The question addressed here is what pressure gives TiSi (Cmmm) a volume per atom of 14.116 Å³, allowing a deviation of 0.040 Å³. It is answered by calculations with PBE in ABINIT. The setting may take the values 0, 2.5, 5 and 7.5 GPa and no others.

Starting at 0 GPa, the calculation returns 14.642 Å³. So far the value is too high. It is known that pressure lowers the volume per atom. The search therefore continues with 5 GPa, and the result is 14.108 Å³. This result is close enough to the target, within the stated tolerance, and the search ends at this point.